Target for this series: an in-plane stress of -6.136 GPa for Al2NiAg (R3m), within 0.500 GPa, by adjusting the biaxial strain in the (0001) plane. Calculations are done with MACE-MPA-0 in MACE. It should be recorded that runs were possible at -3, -1.5, +1.5 and +3 % and at no other settings.

The initial run at +3 % returned 4.194 GPa. Since the value so far is too high and more stretching needs more tensile stress, the search continued with +1.5 %. This run gave 2.304 GPa. Since the last step did not go far enough, -1.5 % was tried next. The result was -2.793 GPa. A straight line through the last two runs reaches the target at about -3.5 %. The nearest available setting, -3 %, gave -6.367 GPa. The result agrees with the target of -6.136 GPa within the tolerance, so no further runs are needed. The search took four runs.